**Selecting from crystals that contain aluminium by formation energy**

We search 8 crystals that contain aluminium for one with a formation energy of -0.4122 eV/atom (to within 0.0700 eV/atom), calculating candidates one by one with MACE-MPA-0 in MACE 0.3.16. Earlier calculations give the mean nearest-neighbour distance of each candidate, listed below.

| candidate | structure | mean nearest-neighbour distance (Å) |
|---|---|---|
| Al3RhRu2 | P-3m1 | 2.597 |
| ScAlAs2 | P4/mmm | 2.698 |
| Sc2AlGa3PN5 | P3 | 2.007 |
| YScAl2O6 | P4/mmm | 1.980 |
| AlBiO3 | R3m | 1.962 |
| CrAl2FeCo4 | R-3m | 2.467 |
| AlN | rock salt | 2.023 |
| AlGa2InP4 | R3m | 2.413 |

Earlier results for crystals that contain aluminium show that those with a larger mean nearest-neighbour distance mostly have a higher formation energy, which guides our choice among them.

The first candidate is Sc2AlGa3PN5, with a formation energy of -0.9508 eV/atom. The value is too low, and AlN, having a larger mean nearest-neighbour distance of 2.023 Å, is therefore examined. It gives -1.2897 eV/atom. The result for AlN moved away from the target, against the rule of thumb, so the mean nearest-neighbour distance is not all that counts. We continue the search. Since the value falls short, we try AlGa2InP4, whose mean nearest-neighbour distance is larger at 2.413 Å. It gives -0.4028 eV/atom. The target is met by AlGa2InP4, with -0.4028 eV/atom, after three runs.